We want the biaxial strain in the (100) plane that brings the band gap of MgSnPb3S5 (I4mm) to 0.39 eV, give or take 0.01 eV. Calculations with PBEsol, run in Quantum ESPRESSO, are used to find it. We can run at 0, +1, +2 and +3 % and at no other settings.

First run at +3 %: 0.26 eV. Value too low on the first run, at the limit of the range. With only one side left to try, +1 % is the obvious next step. It returns 0.34 eV. The last two runs, joined by a straight line, point to roughly -0.2 %. Running at 0 %, the nearest available, gives 0.39 eV. This meets the target of 0.39 eV to within the tolerance, and the search ends.

All runs so far, in the order they were made:

```
strain (%)	band gap (eV)
3	0.26
1	0.34
0	0.39
```